A crystal with a band gap of 5.479 eV within 0.200 eV is sought among 8 crystals that contain germanium. The calculations, performed one candidate at a time, employ r2SCAN+D3(BJ) in VASP. Structural relaxation preceded the present calculations and was carried out with PBEsol. The candidates and their known mean atomic mass are listed as follows.

\begin{tabular}{lrr}
\hline
candidate & structure & mean atomic mass (u) \\
\hline
SiGeO4 & Pmn2\_1 & 27.45 \\
Si2GeC & R3m & 35.20 \\
SiGeN2O & P1 & 28.95 \\
Al2Ga2GeO8 & C2/m & 30.31 \\
EuZnGe & Immm & 96.66 \\
Ge2SnN4 & Imma & 45.71 \\
GeO2 & rutile & 34.88 \\
Si3GeO8 & P3 & 23.74 \\
\hline
\end{tabular}

Within crystals that contain germanium, a higher mean atomic mass has mostly been found together with a smaller band gap in previous results, and this observation informs which candidate is examined next.

We begin with GeO2, for which the band gap comes out as 2.282 eV. The result being too low, the search proceeds to Si3GeO8, whose mean atomic mass of 23.74 u is lower. It returns 5.411 eV. This crystal is therefore the one sought, and the search ends after two runs.